# Y2Mg (R32): solving for the share of Y replaced by Lu at a wanted density

Calculations with PBE in CP2K were used to find the share of Y replaced by Lu at which the density of Y2Mg (R32) is 6.61 g/cm³, within 0.20 g/cm³. There are no runs outside 0, 25, 50, 75 and 100 %, so intermediate settings cannot be checked.

At 25 % the result is 4.63 g/cm³.

That is too low, and one run does not show which direction helps, so I ran 75 % as well: 6.52 g/cm³. The target was 6.61 g/cm³, and this result is within the tolerance, which ends the search.